The aim is to find the pressure at which the density of states near the Fermi level of Pd (fcc) equals 2.085 states/eV per atom to within 0.004 states/eV per atom. Calculations were performed with PBEsol in VASP. Within this data set, the setting takes the values 0, 2, 4, 6 and 8 GPa only.

Starting at 0 GPa, the calculation gives 2.121 states/eV per atom.

A value that is too high at the very end of the range leaves only the settings on one side to be tried, and the search accordingly moved to 4 GPa, where the result was 2.075 states/eV per atom.

Since the results at 0 GPa and 4 GPa bracket the target, 2 GPa was chosen next. It gives 2.097 states/eV per atom.

Between the adjacent settings 2 GPa and 4 GPa the result passes the target of 2.085 states/eV per atom, but at neither setting is it within the tolerance. The best available setting is 4 GPa (2.075 states/eV per atom). Interpolating linearly gives approximately 3.1 GPa.